Finding the biaxial strain in the (001) plane that gives MgZnSn4O10 (Amm2) a target band gap

This search looks for the biaxial strain in the (001) plane that brings the band gap of MgZnSn4O10 (Amm2) to 1.442 eV, to within 0.009 eV, using LDA calculations in SIESTA 5.4.2. A prior relaxation with r2SCAN provided the crystal structures for these calculations. The set of permitted settings is limited to -2, -1, 0, +1 and +2 %.

The initial run is made at 0 % and gives 1.368 eV.

Too low, but a single run cannot show which way to move. The second run, at +1 %, yields 1.321 eV.

The linear estimate from the last two runs is about −1.6 %. The run at −2 %, the closest available setting, gives 1.444 eV.

This value is close enough to the target, and the search stops here.